# Selection from crystals of space group R3m by minimum direct gap

Calculations with LDA (PySCF) were run on one candidate after the other to find which of 14 crystals of space group R3m has a minimum direct gap of 0.95 eV, with a tolerance of 0.07 eV. For every crystal, the structure entering these calculations had first been relaxed with PBE+D3(BJ). For each candidate, the known mean atomic mass is given in the following table.

```
candidate,mean atomic mass (u)
HgPbTeSe,153.6
MoSe2,84.6
MoTeS,85.2
WTeS,114.5
CdPbTeSe,131.5
BiSbTeSe2,123.3
InBiTeSe2,121.9
WSeS,98.3
Bi2Te2Se,150.4
Bi2Sb2Te3Se3,128.1
Al2SeS,41.2
Sb2TeSeS,96.4
MoS2,53.4
Sb2Te2Se,115.5
```

For crystals of space group R3m, earlier results indicate that the minimum direct gap is mostly smaller where the mean atomic mass is higher. This relation was used to choose candidates.

First in line is HgPbTeSe, yielding 0.84 eV.

Since the value falls short, a candidate with a lower mean atomic mass comes next. That is CdPbTeSe (131.5 u), which gives 0.92 eV.

This crystal is therefore the one sought, and the search ends here.